We want the biaxial strain in the (001) plane at which ZrHfO4 (P-4m2) has a volume per atom of 11.749 Å³, give or take 0.030 Å³. The runs below use MACE-MPA-0+D3(BJ) in MACE 0.3.16. Only the following settings are available for the runs: 0, +1.2, +2.4 and +3.6 %.

The first run, at 0 %, gives 11.309 Å³.

At this point the result is too low. The physics helps here: stretching a crystal usually gives it more volume. So +2.4 % is the sensible next step, and it returns 11.756 Å³.

That is within the tolerance, so the search stops here.